# Finding a crystal with the wanted Young's modulus among crystals of space group Pmmm

I looked for a crystal among 13 crystals of space group Pmmm with a Young's modulus of 333.9 GPa, give or take 10.0 GPa. Each candidate was calculated in turn with PET-OMAD-S in UPET. The mean nearest-neighbour distance of each candidate is already known from earlier calculations, and I list it in the table below.

```
candidate  mean nearest-neighbour distance (Å)
Ti3NbGe4                                  2.60
Cd8Te7S                                   2.90
YSc2AlN4                                  2.17
YNbB4                                     2.03
HfWSiC                                    2.39
TiTaRe2                                   2.68
TiTaNb2                                   2.81
Ta3Al5                                    2.73
YVB4                                      1.97
YTaB4                                     2.03
ZrVPd2Si4                                 2.61
TiSi3O8                                   1.79
Li2HfV                                    2.63
```

Earlier results for crystals of space group Pmmm show that those with a larger mean nearest-neighbour distance mostly have a lower Young's modulus. I used this to guide the choice.

First candidate: YVB4, with 350.1 GPa. To bring the value down I chose YNbB4, with a larger mean nearest-neighbour distance (2.03 Å). It gives 424.8 GPa. The result for YNbB4 moved away from the target, against the rule of thumb, so mean nearest-neighbour distance is not all that counts. I continued the search. Since the result is above the target, I picked YSc2AlN4, with a larger mean nearest-neighbour distance of 2.17 Å. Its result is 330.0 GPa. This crystal fits the target within the tolerance, and I stopped the search after three runs.